## Finding a crystal with a given transverse speed of sound among crystals that contain platinum

Of 9 crystals that contain platinum, which reaches a transverse speed of sound of 1.72 km/s (tolerance 0.04 km/s)? Each candidate is calculated in turn with PET-OMAD-S in UPET.

Volume per atom of each candidate, from earlier calculations:

| candidate | structure | volume per atom (Å³) |
|---|---|---|
| Be5Pt | F-43m | 8.7 |
| InPt4Sb | C2/m | 19.1 |
| AlInPt | half-Heusler | 19.5 |
| PtRe | Pmma | 14.6 |
| LaZnGaPt | R3m | 20.7 |
| ZnPt6Sn | Fm-3m | 15.3 |
| K2Pt | antifluorite | 34.9 |
| Pt6Si2Ge | Fmmm | 15.6 |
| AgPtBi2 | P-3m1 | 23.8 |

The choice of candidate relies on earlier results for crystals that contain platinum, in which a larger volume per atom mostly came with a lower transverse speed of sound. First run on AgPtBi2: 1.38 km/s. Since the value is below the target, LaZnGaPt follows, with its smaller volume per atom of 20.7 Å³. It gives 1.47 km/s. From a linear estimate the target lies at a volume per atom of about 12.1 Å³. PtRe, with 14.6 Å³, comes nearest of those left and gives 2.55 km/s. A larger volume per atom should lower the result. Candidate AlInPt (19.5 Å³) gives 1.70 km/s. This crystal meets the target within tolerance, found after four runs. End of search.